## Screening films with (110) faces by ionisation energy

Which of 10 films with (110) faces has an ionisation energy of 3.842 eV, within 0.200 eV? We calculated the ionisation energy for one candidate at a time with r2SCAN in VASP 6.6.1. The crystal structures had been relaxed beforehand with PBE. From earlier calculations, the candidates have the following band gaps:

| candidate | crystal structure | film | band gap (eV) |
|---|---|---|---|
| SrCa2Br2F4(110) | – | 10 Å, Br at the surface | 4.68 |
| LuAuSn(110) | half-Heusler | 4.7 Å | 0.32 |
| SiCO4(110) | C222_1 | 9.0 Å | 5.28 |
| SnSiO4(110) | I4_1/amd | 11.6 Å | 2.31 |
| BaCl2(110) | fluorite | 7.7 Å | 5.31 |
| BaSe(110) | rock salt | 9.4 Å | 2.34 |
| CaV2O6(110) | C2/m | 13.8 Å | 2.77 |
| MgSiN2(110) | I-42d | 4.9 Å | 2.42 |
| K2SiBrF5(110) | – | 12 Å, Br at the surface | 2.28 |
| SiO2(110) | C222_1 | 4.4 Å | 6.21 |

Going by earlier results for films with (110) faces, candidates with a larger band gap should mostly have a higher ionisation energy, so the choice is made on that basis.

For SiCO4(110), the first candidate, the ionisation energy is 9.459 eV. Above the target, hence a smaller band gap: K2SiBrF5(110), with 2.28 eV, gives 4.313 eV. The value is too high, so the next candidate, LuAuSn(110), has a smaller band gap (0.32 eV). It yields 3.913 eV. This is the crystal sought, so the search ends here.